**Screening films with (100) faces for a chosen net spin moment per atom**

Target: a net spin moment per atom of 1.0 μB, with a tolerance of 0.1 μB, from a pool of 13 films with (100) faces. We calculate candidates one by one with PBE in the unnamed plane-wave code. The table shows the density of states near the Fermi level of every candidate, taken from earlier calculations.

```
candidate        crystal structure                     film  DOS within 0.2 eV of the Fermi level (states/eV per atom)
Mn2AlAs(100)                  P2_1                   14.1 Å                                                       0.69
Fe3C(100)                     Pnma                    7.5 Å                                                       0.91
Mn4Al2SbAs(100)                  –  10 Å, As at the surface                                                       0.65
TiVO4(100)                   I-4m2                    5.6 Å                                                       0.26
MnFe2Co3(100)                    –   8 Å, Mn at the surface                                                       0.86
Fe2Co5(100)                      –   8 Å, Fe at the surface                                                       1.19
VCrPt4(100)                   C2/m                   16.8 Å                                                       0.93
Mn2AlB2(100)                  Cmmm                    8.7 Å                                                       0.53
FeNi(100)                     C2/m                    8.3 Å                                                       1.03
VO2(100)                  P4_2/mnm                   13.7 Å                                                       0.46
GaCoAgO3(100)               Pmn2_1                    8.0 Å                                                       0.31
LuMnCoSi2(100)               I-4m2                    7.7 Å                                                       0.89
Co2Cu(100)                  I4/mmm                    5.1 Å                                                       0.89
```

In earlier results for films with (100) faces, the net spin moment per atom was mostly larger where the density of states near the Fermi level was higher. This tells us which candidate to try next.

The first calculation, for Co2Cu(100), gives a net spin moment per atom of 1.2 μB. Too high, which points to a lower density of states near the Fermi level. MnFe2Co3(100), at 0.86 states/eV per atom, gives 2.4 μB. MnFe2Co3(100) broke the pattern and moved away from the target. Density of states near the Fermi level is only a guide, and we continue the search. Since that is too high, we choose GaCoAgO3(100), with a lower density of states near the Fermi level of 0.31 states/eV per atom, and obtain 0.5 μB. The linear estimate from the last two results is a density of states near the Fermi level of about 0.45 states/eV per atom. Of those left, VO2(100) is nearest at 0.46 states/eV per atom: 0.3 μB. The result for VO2(100) moved away from the target, against the rule of thumb, so density of states near the Fermi level is not all that counts. We continue. Since that is too low, we choose Mn2AlAs(100), with a higher density of states near the Fermi level of 0.69 states/eV per atom, and obtain 1.0 μB. This is the crystal we were after, found after five runs.